**Searching films with (11-20) faces for one with a wanted ionisation energy**

Finding which of the 10 films with (11-20) faces has an ionisation energy of 5.2 eV, within 0.1 eV, meant calculating the candidates one after the other, which I did with HSE06@PBE in GPAW. I should add that the structures used here had already been relaxed with PBE.

The table below lists the band gap of each candidate, taken from earlier calculations.

```
candidate         crystal structure             film  band gap (eV)
ZnS(11-20)                   P6_3mc            7.7 Å           3.69
BeCdHgTe3(11-20)               P3m1            4.5 Å           2.60
Mg2AsI(11-20)                   R3m           11.2 Å           1.93
NaSbSeS(11-20)                  R3m            4.1 Å           2.54
Ga2S3(11-20)                   R-3c            9.3 Å           1.48
AlBPN(11-20)                   P3m1           11.1 Å           2.27
SiGe5(11-20)                   P3m1  8.1 Å, H-capped           1.64
GeSnTeS(11-20)                  R3m            8.3 Å           1.41
Sr2IBrCl2(11-20)                R3m            4.8 Å           5.07
GaInP2(11-20)                  P3m1            6.1 Å           1.76
```

Among films with (11-20) faces, a larger band gap has mostly gone with a higher ionisation energy in earlier results, which helped decide which candidate to try.

The first candidate was GaInP2(11-20), with an ionisation energy of 5.9 eV.

That is too high, so next I took a crystal with a smaller band gap: Ga2S3(11-20), whose band gap is 1.48 eV. It gave 6.9 eV.

Ga2S3(11-20) did not behave as the rule of thumb suggested and moved the result away from the target. Evidently the band gap is not the whole story, and I kept going. Since the result was above the target, I moved to GeSnTeS(11-20), with a smaller band gap of 1.41 eV, and got 5.1 eV.

That matches 5.2 eV, so this crystal is the one the search was after.